The band gap should be 0.711 eV, within 0.040 eV. Candidates: 11 crystals of space group Cm that contain phosphorus, calculated in turn with rSCAN in VASP. The crystal structures had been relaxed with r2SCAN before these calculations.

Candidates with their known mean atomic mass:

| candidate | mean atomic mass (u) |
|---|---|
| Al8In2Sb4AsP5 | 58 |
| In4BP5 | 62 |
| Al8In2Sb2As3P5 | 53 |
| GaIn4BP6 | 60 |
| AlIn3BP5 | 54 |
| Al3InBP5 | 36 |
| Al5GaP4N2 | 30 |
| Al4As3P | 45 |
| Al4BP5 | 27 |
| Al8In2As5P5 | 49 |
| MoAsP | 67 |

Earlier results for crystals of space group Cm that contain phosphorus show that those with a higher mean atomic mass mostly have a smaller band gap. This guides the choice of the next candidate.

The first candidate is In4BP5. Its band gap comes out as 0.530 eV. Below target. Next is Al8In2Sb4AsP5, with a lower mean atomic mass of 58 u: 0.776 eV. From the last two results on a straight line, the target lies at about 59 u in mean atomic mass. The run on GaIn4BP6 (60 u) gives 0.710 eV. This crystal is the one that was looked for, and the search ends.